## Searching among crystals that contain phosphorus for a target mean nearest-neighbour distance

In this section I try to find which of 13 crystals that contain phosphorus has a mean nearest-neighbour distance of 2.570 Å to within 0.010 Å, calculating the mean nearest-neighbour distance of one candidate after another with revPBE+D3(BJ) in SIESTA 5.4.2. The mean atomic mass of every candidate is already known and is listed in the table below.

```
candidate    structure  mean atomic mass (u)
In3SbAsP          Imm2                  95.4
GaInP2             R3m                  61.6
Li2PNO2         Cmc2_1                  15.1
InP        zinc blende                  72.9
Ga3SbAsP          Imm2                  72.8
Ga3SbP2           P3m1                  65.5
In4Sb3P          P-43m                 106.9
In4AsP3          P-43m                  78.4
Ga3AsP2           P3m1                  57.7
In2AsP           P-4m2                  83.9
In3AsP2           P3m1                  80.2
In4SbP3          P-43m                  84.2
Al3AsP2           P3m1                  36.3
```

For crystals that contain phosphorus, earlier results indicate that a higher mean atomic mass usually goes together with a larger mean nearest-neighbour distance. This helped in deciding which candidate to try. The search begins with Li2PNO2, for which the calculation gives 1.702 Å. The value is below the target, so the search moves to a candidate with a higher mean atomic mass. This is In3SbAsP, whose mean atomic mass is 95.4 u, and it gives 2.648 Å. Drawing a straight line through the last two results, the target would be reached at a mean atomic mass of about 88.8 u, so the nearest remaining candidate, In4SbP3 (84.2 u), was calculated next and gives 2.603 Å. A straight line through the last two results puts the target at a mean atomic mass of about 76.0 u. Of the remaining candidates, In4AsP3 comes closest with 78.4 u, and it gives 2.569 Å. This is close enough to the target of 2.570 Å, so this crystal is the one that was sought, found after four runs.